## A target density of states near the Fermi level among crystals of space group Pmc2_1 that contain silicon

Which of 11 crystals of space group Pmc2_1 that contain silicon has a density of states near the Fermi level of 0.85 states/eV per atom, within 0.01 states/eV per atom? We calculate the density of states near the Fermi level for one candidate at a time with PBE in CP2K 2026.2. From earlier calculations, the mean nearest-neighbour distance of each candidate is already known, and the table below lists these values.

| candidate | mean nearest-neighbour distance (Å) |
|---|---|
| PdPtSiGe | 2.46 |
| PdIrSi2 | 2.42 |
| TiPdSi2 | 2.47 |
| ZrPdSi2 | 2.59 |
| SrTiSi2 | 2.64 |
| NiPtSiGe | 2.37 |
| NiPdSiGe | 2.39 |
| ZrRuSi2 | 2.51 |
| CoPtSiGe | 2.33 |
| Pt2SiGe | 2.45 |
| CoPdSi2 | 2.32 |

To choose the next candidate, we rely on a trend seen in earlier results for crystals of space group Pmc2_1 that contain silicon: a larger mean nearest-neighbour distance mostly comes with a higher density of states near the Fermi level.

1. The first candidate is CoPdSi2, and its density of states near the Fermi level comes out as 0.30 states/eV per atom.
2. Since this falls short, the next candidate should have a larger mean nearest-neighbour distance. We take SrTiSi2, with 2.64 Å, and get 0.85 states/eV per atom.

Its value matches the target of 0.85 states/eV per atom within the tolerance, so this is the crystal the search was meant to find.